Finding a specified ionisation energy among films with (100) faces

This protocol describes a search through 11 films with (100) faces for an ionisation energy of 5.542 eV, within 0.200 eV. The candidates are calculated one by one with GPAW at the PBEsol level. All structures come from a preceding relaxation carried out with PBE.

The table below lists the band gap of each candidate, known from earlier calculations.

| candidate | crystal structure | film | band gap (eV) |
|---|---|---|---|
| ZnSO4(100) | I-4 | 10.0 Å | 4.274 |
| GaInN2(100) | Pmn2_1 | 8.5 Å | 0.724 |
| Ti2SO3(100) | – | 9 Å, S at the surface | 0.173 |
| MgTaNbO6(100) | P4_2nm | 4.8 Å | 2.876 |
| In3SbAsP(100) | Imm2 | 8.9 Å | 0.604 |
| LiNO2(100) | Imm2 | 9.9 Å | 2.574 |
| Ga2InAsP2(100) | Imm2 | 6.1 Å | 0.466 |
| Si2SO3(100) | – | 8 Å, S at the surface | 0.701 |
| Si2GeC(100) | Pmn2_1 | 8.6 Å | 0.359 |
| SrAgSeF(100) | P4/nmm | 6.3 Å | 0.553 |
| Al4GaAs2P3(100) | Imm2 | 7.9 Å | 1.278 |

The choice is guided by earlier results for films with (100) faces. In those, crystals with a larger band gap mostly show a higher ionisation energy. Run 1: Ga2InAsP2(100), which gives 5.204 eV. The value falls short of the target. A candidate with a larger band gap is GaInN2(100) (0.724 eV), and its result is 5.518 eV. The search is complete: this is the crystal we were after, found after two runs.